The task is to find the share of P replaced by As at which Al2GaP3 (Imm2) has a density of 4.3 g/cm³. A deviation of 0.1 g/cm³ is allowed. Each run is a calculation with GFN1-xTB, done in tblite. A calculation is possible at 0, 33.3, 66.7 and 100 %, but at no other setting.

Start with 0 %. The calculation returns 2.8 g/cm³. The first run used a setting at one end of the range, and its value is too low. Only settings on one side remain. The next run uses 66.7 %. It gives 3.8 g/cm³. The direction was right. The step was too small. A run at 100 % gives 4.3 g/cm³. This value is close enough to the target of 4.3 g/cm³. The search stops here.